### Which biaxial strain in the (001) plane brings the strain normal to the plane of HfTiO4 (Pnc2) to a set value

For HfTiO4 (Pnc2), the strain normal to the plane is to be brought to -1.18 %, within 0.30 %, by choosing the biaxial strain in the (001) plane. Calculations with PBE in VASP at different settings settle the question. Calculations are available only at -2.4, -1.2, +1.2 and +2.4 %, so the answer has to be chosen from among these settings.

The search opens with a run at +2.4 %, which gives -2.34 %. As the value we have is too low, we use the fact that a crystal that is stretched in a plane usually gets thinner across it to decide where to go next. This points to +1.2 %, for which the calculation gives -1.22 %. With this result inside the tolerance, the search is finished.